Which pressure gives GaCuO2 (R-3m) a change in volume per atom of -3.964 %, within 0.200 %? Runs with r2SCAN in the unnamed code settle it. The search is limited to 2.5, 5, 7.5 and 10 GPa, as runs at other settings are not possible.

The search starts at 10 GPa, with a result of -5.234 %.

Starting at the extreme setting left a value that is too low. Every remaining setting lies on one side. The next run uses 5 GPa and gives -2.792 %.

A linear estimate from the last two runs puts the target near 7.4 GPa. The closest setting, 7.5 GPa, gives -4.052 %.

This is within the tolerance of the target, so the search ends.